Screening crystals of four elements for a target band gap

The aim is to find which of 12 crystals of four elements has a band gap of 4.52 eV, within 0.10 eV. The band gap is calculated with r2SCAN0 in VASP 6.6.1, one candidate at a time. All crystals were first relaxed with LDA, and the calculations were then performed on the relaxed structures.

The following table lists the candidates together with their known mean atomic mass.

```
candidate  structure  mean atomic mass (u)
MgScGaO4         R3m                  29.0
HfSi4GeN8         Pm                  34.0
ZrTiPb2O6       I4mm                  64.9
LiLa4CuO8       Cmmm                  53.9
Li2TaVO6        C2/m                  34.2
LiLa4AgO8       Cmmm                  57.0
ZrTiPb2O6       P4mm                  64.9
Mg2TiGeO6         R3                  26.5
Mg2HfGeO6         R3                  39.6
Mg2ZrGeO6         R3                  30.8
SrCaTi2O6      Fm-3m                  31.9
HfTiPb2O6       Pmm2                  73.7
```

Previous work on crystals of four elements indicates that a higher mean atomic mass usually accompanies a smaller band gap. This relation helps decide which candidate to try next.

The search starts with Mg2HfGeO6. Its calculated band gap is 7.27 eV. As the result exceeds the target, we turn to a crystal with a higher mean atomic mass, namely HfTiPb2O6 (73.7 u), which yields 4.50 eV. That value is close enough to the target of 4.52 eV, so this crystal is the one sought.